Among 10 antimony-doped crystals, I wanted one with a change in volume per atom of 2.192 %, to within 0.100 %. The change in volume per atom was calculated with PET-OMAD-S in UPET 0.3.1 for one candidate at a time. Earlier calculations already give the distance to the site's neighbours for all candidates. Here they are:

| candidate | crystal structure | defect | mean distance to neighbours (Å) |
|---|---|---|---|
| Ge2SnTe2Se | P3m1 | Sb-doped, cell of 24 atoms | 2.9374 |
| Pb4TeSe3 | Cmmm | Sb-doped, cell of 32 atoms | 3.0801 |
| Si3Ge3Sn2 | Cm | Sb-doped, cell of 32 atoms | 2.7157 |
| Si7Ge | R3 | Sb-doped, cell of 32 atoms | 2.6132 |
| HgCdTe2 | P-4m2 | Sb-doped, cell of 32 atoms | 2.7208 |
| MoSiAs | P4/nmm | Sb-doped, cell of 24 atoms | 2.6593 |
| LaIr2As2 | P4/nmm | Sb-doped, cell of 30 atoms | 2.6985 |
| ZnO | rock salt | Sb-doped, cell of 54 atoms | 2.2577 |
| GeSn2C | P-4m2 | Sb-doped, cell of 32 atoms | 2.4289 |
| ZnGeO3 | R-3 | Sb-doped, cell of 40 atoms | 2.0088 |

The choice follows a trend seen earlier among antimony-doped crystals, where a larger distance to the site's neighbours mostly goes with a smaller change in volume per atom.

The search starts at Sb-doped GeSn2C, whose change in volume per atom is 0.438 %.

Too low. I moved to Sb-doped ZnGeO3, whose distance to the site's neighbours is smaller at 2.0088 Å, and got 2.158 %.

That is close enough to 2.192 %, so the search ends with this crystal.